## A search over strain along [001] under uniaxial stress for the wanted volume per atom of SiO2 (P4_12_12)

Which strain along [001] under uniaxial stress brings the volume per atom of SiO2 (P4_12_12) to 15.19 Å³? We accept anything within 0.01 Å³. To find out, we run PBE in VASP. The catch is that runs exist for -1.5, -1, -0.5 and 0 % and for nothing in between.

Start with 0 %. The value comes out at 15.36 Å³.

The value came out too high. What we know is that stretching a crystal usually gives it more volume. So -1 % is the sensible next step. It gives 15.19 Å³. That result falls inside the tolerance. The search ends here, with two runs in total.